Searching crystals that contain nitrogen for a chosen density

In this example we search among 10 crystals that contain nitrogen. The goal is a density of 5.487 g/cm³, within 0.200 g/cm³. We run PBE calculations in GPAW, one candidate after another.

Each candidate has a known mean atomic mass. The following table lists them.

```
candidate,structure,mean atomic mass (u)
NbMoN2,P-6m2,54.2
Ga2InN3,I4/mmm,49.4
Nb3N5,Cmcm,43.6
NbMo7N8,P3m1,54.8
B2AsN,P3m1,27.6
TaNbN2,Cm,75.5
HfGe5N8,Pm,46.7
ZrIn2S2N2,P-6m2,59.0
BN,zinc blende,12.4
Si3Ge3N8,R3,29.6
```

Here is a useful pattern from earlier results. Among crystals that contain nitrogen, the density is mostly higher when the mean atomic mass is higher. This guides the search. First we calculate B2AsN. The result is 4.636 g/cm³. This result is too low. So we pick a crystal with a higher mean atomic mass. We choose Si3Ge3N8, whose mean atomic mass is 29.6 u. It gives 4.564 g/cm³. Here the rule of thumb fails. Si3Ge3N8 moved us away from the target. The mean atomic mass does not explain everything. We continue. With the value too low, Nb3N5 is chosen next for its higher mean atomic mass of 43.6 u. Its result is 5.615 g/cm³. This crystal fits. The search is over.